Using r2SCAN in the unnamed plane-wave code, runs on Ga3SbAs2 (P3m1) are made at several values of share of As replaced by C until the lattice parameter a comes to 4.0693 Å, within 0.0090 Å. The accessible settings are limited to 0, 5.56, 12.5 and 25 %, and the answer is therefore confined to these values.

The initial run at 12.5 % returned 4.0254 Å. As the value is too low and the direction is not yet known, a second point was calculated at 0 %. The result was 4.1219 Å.

A linear estimate from the last two results places the target near 6.8 %. The run at 5.56 %, the closest setting available, gave 4.0745 Å. The target is thus met within the tolerance, and the search concludes.